**Finding the biaxial strain in the (001) plane that gives GeSnTeSe (Pm) a target volume per atom**

The aim of this search is to find the biaxial strain in the (001) plane at which the volume per atom of GeSnTeSe (Pm) reaches 28.65 Å³, within 0.10 Å³. Each run is an r2SCAN+rVV10 calculation in VASP. No run can be made at settings other than -3, -1.5, 0, +1.5 and +3 %.

At 0 %, the first calculation gives 27.96 Å³. Because stretching a crystal usually gives it more volume, and the value so far is too low, the workflow moves to +1.5 %. This run gives 28.61 Å³. The search is complete after two runs, because this value is within the tolerance.